The task is to pick, from 11 crystals that contain nitrogen, the one whose band gap is 2.75 eV within 0.10 eV. We work through the candidates one by one, using rSCAN in VASP. The structures used here were relaxed beforehand with r2SCAN+rVV10, another method.

We already have the mean atomic mass for all the candidates, as listed here.

```
candidate          mean atomic mass (u)
AlBN2 (P-3m1)                        16
InBN2 (P-6m2)                        38
GaBN2 (P-6m2)                        27
AlBN2 (Aem2)                         16
BN (P-6m2)                           12
ScBN2 (P-3m1)                        21
InBN2 (P-3m1)                        38
GaBN2 (Aem2)                         27
AlBN2 (P-6m2)                        16
ScBN2 (Aem2)                         21
Al3B3As2N4 (P3m1)                    27
```

Earlier results tell us something helpful about crystals that contain nitrogen: those with a higher mean atomic mass mostly have a smaller band gap. We let this guide the search.

The first candidate is InBN2 (P-6m2), and its band gap comes out as 0.00 eV. We are below the target, so we go to ScBN2 (P-3m1), whose mean atomic mass of 21 u is lower. This gives 0.00 eV. Too low. The next candidate should have a lower mean atomic mass, so we take BN, at 12 u, and get 4.88 eV. Too high. The next candidate should have a higher mean atomic mass, so we take AlBN2 (Aem2), at 16 u, and get 2.82 eV. This lies within the tolerance, so the search ends with this crystal.